Our task is to find the thickness of a film with (10-10) faces at which CdTe (wurtzite) has an electron affinity of 4.234 eV, within 0.030 eV. Calculations with PBE, run in Quantum ESPRESSO, will answer it. We can carry out runs at 4, 8.1, 12.1 and 16.2 Å and at no other settings.

The first run, at 12.1 Å, gives 4.105 eV. We are below the target, and one run cannot show the way. A second run, at 4 Å, gives 3.671 eV. The last step went the wrong way, so we turn to 16.2 Å, on the other side. This gives 4.217 eV. This result lies within the tolerance, which completes the search.

The table below lists all runs described above, in the order in which they were carried out.

\begin{tabular}{lr}
\hline
thickness (Å) & electron affinity (eV) \\
\hline
12.1 & 4.105 \\
4 & 3.671 \\
16.2 & 4.217 \\
\hline
\end{tabular}